Target uniaxial stress for PbBr2 (Pnma): search over strain along [100] under uniaxial stress

For PbBr2 (Pnma), we look for the strain along [100] under uniaxial stress at which the uniaxial stress equals -0.45 GPa to within 0.04 GPa. Each run uses r2SCAN+rVV10 in VASP. Only the settings -2, -1, +1 and +2 % can be computed, and the search is restricted to them.

The search begins at +2 %, which gives 0.43 GPa. Setting -1 % is tried next and gives -0.21 GPa. The choice follows from the last result being too high, since more stretching needs more tensile stress.

Drawing a straight line through the last two points gives about -2.1 %. The nearest setting we can use, -2 %, yields -0.43 GPa. The result is close enough to -0.45 GPa, and no further runs are needed.